**Finding a target density of states near the Fermi level among crystals that contain mercury**

There are 10 crystals that contain mercury to choose from, and the goal is a density of states near the Fermi level of 0.56 states/eV per atom within 0.02 states/eV per atom. Candidates are calculated in turn with r2SCAN+D3(BJ) in VASP.

The following list gives the mean atomic mass of each candidate, known in advance.

```
candidate                   mean atomic mass (u)
MgHg2SnO5 (P3m1)                              69
HgBr (rock salt)                             140
HgF (rock salt)                              110
HgCl (rock salt)                             118
HgSbAs (C2/m)                                132
Hg2GeSnO5 (P3m1)                              75
RbHgBr3 (cubic perovskite)                   105
HgS (rock salt)                              116
HgS (P3_121)                                 116
HgI (rock salt)                              164
```

In earlier results for crystals that contain mercury, the mean atomic mass and the density of states near the Fermi level mostly rise together. A higher mean atomic mass therefore points to a higher density of states near the Fermi level, and that guides the choice. The first candidate is MgHg2SnO5, with a density of states near the Fermi level of 0.45 states/eV per atom. The last result lies below the target. Going to a higher mean atomic mass, the choice is Hg2GeSnO5 with 75 u, giving 0.16 states/eV per atom. Hg2GeSnO5 broke the rule of thumb and moved the result away from the target, so more than the mean atomic mass is involved. The search continues. To bring the value up, the next candidate has a higher mean atomic mass: HgSbAs (132 u). The result is 0.31 states/eV per atom. That is too low, so the next pick has a higher mean atomic mass: HgI, with 164 u. It gives 0.59 states/eV per atom. To bring the value down, the next candidate has a lower mean atomic mass: HgBr (140 u). The result is 0.56 states/eV per atom. The calculation for HgBr gives 0.56 states/eV per atom, which meets the target of 0.56 states/eV per atom after five runs.